For AuTe2I (Pmma), I determine with PET-MAD-S 1.6 calculations in UPET the strain along [001] under uniaxial stress at which the volume per atom comes to 31.99 Å³ within 0.01 Å³. Calculations were feasible at 0, +0.5, +1 and +1.5 % and at no other setting.

My first run, at 0 %, gives 31.81 Å³. At this point my result was too low. It is known that stretching a crystal usually gives it more volume, so the next setting I chose was +0.5 %, and it yielded 31.88 Å³.

A linear estimate from the last two points gives about +1.29 %. I therefore run at +1.5 %, the nearest available setting, and get 31.99 Å³. The result agrees with 31.99 Å³ within the tolerance, which concluded the search. In total I made three runs.